Among 8 crystals of the Cu3Au type, I looked for one with a longitudinal speed of sound of 5.64 km/s, within 0.06 km/s, calculating the longitudinal speed of sound with LDA in Quantum ESPRESSO for one candidate at a time. The table below lists the mean nearest-neighbour distance of each candidate, as known from earlier calculations.

```
candidate  mean nearest-neighbour distance (Å)
ScPd3                                    2.761
AgMo3                                    2.772
ScPt3                                    2.771
SrLa3                                    3.683
Mg3Sb                                    3.121
NiMo3                                    2.687
NbIr3                                    2.729
TiIr3                                    2.693
```

For crystals of the Cu3Au type, earlier results indicate that the longitudinal speed of sound is mostly lower where the mean nearest-neighbour distance is larger. The choice of candidates followed this.

The first calculation, for Mg3Sb, gave 4.42 km/s. That is too low, so I took a crystal with a smaller mean nearest-neighbour distance next: ScPd3, with a mean nearest-neighbour distance of 2.761 Å. It gave 5.37 km/s. The result being too low, the next candidate was TiIr3, which has a smaller mean nearest-neighbour distance (2.693 Å). It gave 5.68 km/s. The search can stop here, as this crystal matches the target value, 5.64 km/s.